The search runs over 13 crystals of three elements. The target mean nearest-neighbour distance is 2.4134 Å, within 0.0500 Å. One candidate at a time gets a PBEsol+D3 calculation in GPAW. For each candidate, the mean atomic mass is already known. Here it is:

```
candidate                   mean atomic mass (u)
CsCdCl3 (cubic perovskite)                    70
ZnHgSe2 (Cm)                                 106
ZnCdSe2 (P3m1)                                84
MgGeAs2 (P3m1)                                62
GaAl3N4 (P-4m2)                               26
CsNa2Bi (Heusler)                             97
GaBP2 (Cm)                                    36
AlB3N4 (Amm2)                                 14
Si2N2O (Cmc2_1)                               20
Ga3BN4 (P-43m)                                35
Ga2TeSe (P-3m1)                               87
SiGeC6 (P-4m2)                                22
SrAl2Bi2 (P6_3/mmc)                          112
```

Earlier results for crystals of three elements show a trend. Those with a higher mean atomic mass mostly have a larger mean nearest-neighbour distance. We use this to guide the choice.

We start with ZnCdSe2. The result is 2.4661 Å. That is too high. So we want a crystal whose mean atomic mass is lower. We take CsCdCl3, with a mean atomic mass of 70 u. It gives 2.8040 Å. The rule of thumb fails for CsCdCl3. Its result is further from the target. The mean atomic mass is only part of the picture. Since the result is too high, I moved to a crystal with a lower mean atomic mass, namely GaBP2 (36 u), which gives 2.0625 Å. Fit a line through the two latest results. It suggests a mean atomic mass of roughly 52 u. Among the rest, MgGeAs2 is closest with 62 u. That gives 2.4312 Å. This meets 2.4134 Å within the tolerance. So the search has found its crystal.